Our goal is a crystal with a formation energy of -2.52 eV/atom, within 0.10 eV/atom, among 15 crystals that contain tantalum. With PBEsol in VASP, we calculate one candidate at a time until we find one. Earlier calculations already give the mean nearest-neighbour distance for each candidate, as listed in the following table.

```
candidate           mean nearest-neighbour distance (Å)
Ta3Mo2 (I4/mmm)                                  2.7527
TaNbSe8I (I422)                                  2.5222
TaRuW2 (F-43m)                                   2.7254
KLaTa2O6 (Fm-3m)                                 2.1708
TiTa2Nb3N6 (Cm)                                  2.1441
Ta3AsP2 (Cm)                                     2.5222
TaCu3SeS3 (R3m)                                  2.3261
Ta2AlAg (Pmmm)                                   2.7280
TaNbV2O10 (P1)                                   1.7789
TaAgW3 (Cm)                                      2.7012
ZrTa2Nb3N6 (Cm)                                  2.1806
Ta2CoCuSn2 (P3m1)                                2.6147
Ba3SrTa2O9 (P-3m1)                               2.1800
TaCrTe4 (Cmmm)                                   2.6536
Ba2TaBiO6 (P2_1/c)                               2.1819
```

Since earlier results for crystals that contain tantalum show that those with a larger mean nearest-neighbour distance mostly have a higher formation energy, we let the mean nearest-neighbour distance guide our choice.

We start with TaNbSe8I, whose formation energy comes out as -0.59 eV/atom.

Because the value is above the target, we look for a smaller mean nearest-neighbour distance and take KLaTa2O6 (2.1708 Å). Its result is -2.88 eV/atom.

A straight line through the last two results puts the target at a mean nearest-neighbour distance of about 2.2260 Å. Nearest remaining: Ba2TaBiO6 (2.1819 Å), which gives -2.54 eV/atom.

The search among the crystals is complete, since this one meets the target of -2.52 eV/atom.